This problem asks for the share of S replaced by Te that brings the volume per atom of InS (Pnnm) to 28.5 Å³, within 0.3 Å³. Each run is a PBEsol calculation in the unnamed plane-wave code. Calculations can be carried out only at the following settings: 0, 25, 50, 75 and 100 %.

A first run is made at 0 %. It gives 23.1 Å³. The first run, at the extreme setting, gave a value that was too low, which leaves only one direction open. The run at 50 % comes next and yields 27.4 Å³. The direction was correct but the step was insufficient. At 75 %, further along, the result is 28.6 Å³. The target is thus met within the tolerance, and the search concludes after three runs.